### Finding the pressure that sets the volume per atom of AlRh (CsCl type)

For AlRh (CsCl type), the pressure is adjusted until the volume per atom comes to 13.28 Å³, within 0.04 Å³. The volume per atom is calculated with PBEsol in GPAW. Runs are available only at 0, 5, 10 and 15 GPa.

The first run, at 10 GPa, gives 12.70 Å³. So far the result is too low. Because pressure lowers the volume per atom, the search moved to 5 GPa. That run gave 12.96 Å³. A linear estimate from the last two runs puts the target near -1.2 GPa. The closest setting is 0 GPa, which gives 13.26 Å³. This value lies close enough to the target of 13.28 Å³. The search is complete.

Each run described above appears in the table below. The order is the order of computation.

```
pressure (GPa)  volume per atom (Å³)
10                             12.70
5                              12.96
0                              13.26
```